Task: tune the pressure until Sr2ZnN2 (I4/mmm) has an isotopically pure lattice thermal conductivity at 300 K of 10.7 W/(m K), within 0.5 W/(m K). All runs are PBEsol in VASP. The available settings are limited to 0, 5, 10 and 20 GPa, and the answer must be sought among these.

We started at 10 GPa and got 14.3 W/(m K).

Too high so far. To see which direction helps, a second run at 20 GPa: 16.2 W/(m K).

Wrong way. A run at 5 GPa, on the opposite side, gives 10.7 W/(m K).

This falls within the tolerance of the target, and the search ends after three runs.